The aim is to find the strain along [1-100] under uniaxial stress at which P (R-3m) has a uniaxial stress of -1.267 GPa, to within 0.100 GPa. The runs use rev-vdW-DF2 in VASP 6.6.1. Keep in mind that runs are restricted to -1, -0.5, +0.5 and +1 %.

A first run at +0.5 % comes out at 0.566 GPa. The value so far is too high. Since more stretching needs more tensile stress, the next setting to try is -0.5 %. It gives -0.529 GPa. The last two runs, joined by a straight line, point to about -1.17 %. So the next run is at -1 %, the nearest setting available, and it gives -1.206 GPa. Close enough to the target of -1.267 GPa. The search ends after three runs.